Here we search for the biaxial strain in the (0001) plane that brings the density of MoS2 (P6_3/mmc) to 5.208 g/cm³, to within 0.010 g/cm³. Each trial is a calculation with LDA in VASP. Only -1, 0, +1 and +2 % are available as settings for the runs, and any answer must be chosen from among them.

We begin with a first run at -1 %, which gives 5.288 g/cm³. Since the result so far is too high and since stretching a crystal usually lowers its density, the sensible next step is +1 %. Running it gives 5.124 g/cm³. A straight line through the last two runs reaches the target at about 0.0 %. The nearest setting available is 0 %, and it gives 5.206 g/cm³. That result is close enough to the target, 5.208 g/cm³, and the search ends after three runs.